To find the pressure at which SrAg2Si2 (I4/mmm) had a density of 6.000 g/cm³, within 0.010 g/cm³, a series of PBE calculations was run in VASP. Runs could be performed only at 0, 1, 2, 3 and 4 GPa.

At 0 GPa, the first run gave 5.816 g/cm³. Because pressure raises the density, and the value obtained so far was too low, the appropriate next setting was 2 GPa. It gave 5.971 g/cm³. The last step had gone the right way but not far enough, so the next run was made further on, at 3 GPa. It gave 6.043 g/cm³. The target of 6.000 g/cm³ lay between the results for 2 GPa and 3 GPa, which were neighbouring settings, but neither result was within the tolerance. The closer of the two was 2 GPa, with 5.971 g/cm³. A straight line between the two results reached the target at about 2.4 GPa.